## Finding the biaxial strain in the (11-20) plane at which ScAlCu2O4 (P-6m2) reaches a target density

Calculations with PBEsol in VASP are used to find the biaxial strain in the (11-20) plane that brings the density of ScAlCu2O4 (P-6m2) to 4.657 g/cm³, within 0.010 g/cm³. Calculations can be done at -1.5, 0, +1.5 and +3 % and at no other setting.

A first calculation at +1.5 % yields 4.754 g/cm³.

It is known that stretching a crystal usually lowers its density. With the current value too high, the search continues at +3 %, which yields 4.662 g/cm³.

This is within the tolerance, and the search ends.